The question here is at which pressure the density of La2WS6 (R-3) reaches 5.542 g/cm³, within 0.020 g/cm³. We answer it with optB88-vdW calculations in CP2K. The list of possible settings is short: 0, 1.5, 3 and 4.5 GPa. Nothing outside that list can be run.

Starting at 0 GPa, we get 5.402 g/cm³. The result is too low. It helps to recall that pressure raises the density. Following that, we try 1.5 GPa, which gives 5.529 g/cm³. That is within the tolerance, and the search stops after two runs.